Our task concerns MgScGaO4 (R3m). We look for the biaxial strain in the (10-10) plane at which its band gap is 2.93 eV, within 0.02 eV. The calculations use PBE and run in CP2K. Only the following settings can be chosen for a run: 0, +1.5, +3 and +4.5 %.

Let us start with 0 %. The result is 3.06 eV. The first run sat at one end of the range of settings, and its result came out too high. That leaves settings on one side only. The next run, at +3 %, gives 2.78 eV. From the last two runs, a linear estimate gives about +1.4 %. The nearest available setting is +1.5 %. It yields 2.94 eV. This is within the tolerance. So the search stops here.

Here are all the runs from this text, one per row, in the order they were made.

```
strain (%)	band gap (eV)
0	3.06
3	2.78
1.5	2.94
```